This section searches for the biaxial strain in the (010) plane that gives SnSiO4 (Cmmm) an in-plane stress of 4.5 GPa, with a tolerance of 1.0 GPa. All runs use PW91, as implemented in SIESTA. The available settings are limited to -1.5, -0.75, +0.75 and +1.5 %.

At −1.5 %, the first run yields −10.7 GPa. Given that more stretching needs more tensile stress and that the present value is too low, the next run uses +0.75 %. Its result is 4.7 GPa. The result lies within the tolerance, so the search stops here.